Sought here is the biaxial strain in the (010) plane that gives TaAu3Te2S2 (Cmm2) a minimum direct gap of 1.39 eV within 0.01 eV. The values come from r2SCAN in VASP 6.6.1. Sampling is restricted to -2.4, -1.6, -0.8 and 0 %, with nothing in between.

First run: 0 %, giving 1.48 eV. With the first run at a limit of the range and its value too high, the remaining choices all lie on one side. The run at -1.6 % yields 1.39 eV. This falls within the tolerance, so the search for 1.39 eV ends with two runs.